### Searching crystals of space group P-4m2 for a target maximum atomic spin moment

We are looking among 9 crystals of space group P-4m2 for one with a maximum atomic spin moment of 3.0 μB, give or take 0.1 μB. Candidates are calculated one by one with PBEsol in VASP 6.6.1.

Earlier calculations give the following mean nearest-neighbour distance for each candidate.

```
candidate    mean nearest-neighbour distance (Å)
Mn2Co3Au3                                   2.60
Fe3Co2Cu7                                   2.47
LiNiO2                                      1.85
Fe3Pd3Pt2                                   2.67
Sc2MnFeSi2                                  2.49
HfVS4                                       2.46
Mn2Ni3Au3                                   2.63
Hf2TiVO8                                    1.98
Hf2CoNi3Si4                                 2.36
```

For crystals of space group P-4m2, earlier results point to a trend: the mean nearest-neighbour distance and the maximum atomic spin moment mostly rise together. So a larger mean nearest-neighbour distance suggests a larger maximum atomic spin moment, and we pick accordingly. Our first run is on Hf2CoNi3Si4, which gives 0.2 μB. Too low. Next is Fe3Pd3Pt2, whose mean nearest-neighbour distance is larger at 2.67 Å, and it gives 3.0 μB. That matches the target of 3.0 μB, and the search ends with this crystal.